## Setting the density of TiMn2 (P6_3/mmc) by adjusting the biaxial strain in the (0001) plane

Using SevenNet-0 as run in SevenNet, calculations are performed for TiMn2 (P6_3/mmc) at several values of the biaxial strain in the (0001) plane until its density lies within 0.010 g/cm³ of 6.940 g/cm³. For this question, the available settings are -2, -1, 0, +1 and +2 %. Runs at any setting in between cannot be made.

The initial run is made at 0 % and gives 6.887 g/cm³.

So far the value is too low. Since stretching a crystal usually lowers its density, the next setting should lie on the side that corrects this, and −2 % was chosen. It gave 6.990 g/cm³.

The last two runs define a straight line that crosses the target at about −1.0 %. Of the available settings, −1 % is closest, and it yields 6.938 g/cm³.

The value now agrees with the target of 6.940 g/cm³ within the tolerance, and the search is complete after three runs.